### Screening crystals of space group Cm by volume per atom

Among 11 crystals of space group Cm, we want one whose volume per atom is 23.061 Å³, within 0.200 Å³. The volume per atom is calculated for each candidate in turn, with GFN1-xTB in tblite 0.8.0.

Here is the known mean atomic mass for every candidate.

| candidate | mean atomic mass (u) |
|---|---|
| In7As2P3N2 | 76.8 |
| Al2InAsP2 | 50.9 |
| ZrNbMo4S12 | 52.9 |
| Al2Ga4SbP5 | 50.8 |
| Al7As2P3N2 | 32.8 |
| InB5As3N3 | 36.3 |
| Si10GeSn | 39.3 |
| AlGa7As5P3 | 61.4 |
| AlGa2In2As2P3 | 63.9 |
| AlGa2In2P5 | 55.1 |
| In3AsP2 | 80.2 |

Earlier work on crystals of space group Cm gives a useful rule of thumb: higher mean atomic mass, mostly larger volume per atom. That is what steers the next pick.

First up is Si10GeSn, with a volume per atom of 22.830 Å³. Since the value is too low, we try Al2Ga4SbP5, which has a higher mean atomic mass of 50.8 u. Result: 22.816 Å³. The result for Al2Ga4SbP5 goes the opposite way from what the rule of thumb suggests. Clearly more than mean atomic mass is at play here. We keep going. Since the value is too low, we try Al2InAsP2, which has a higher mean atomic mass of 50.9 u. Result: 22.878 Å³. So this is the one, and the search ends here.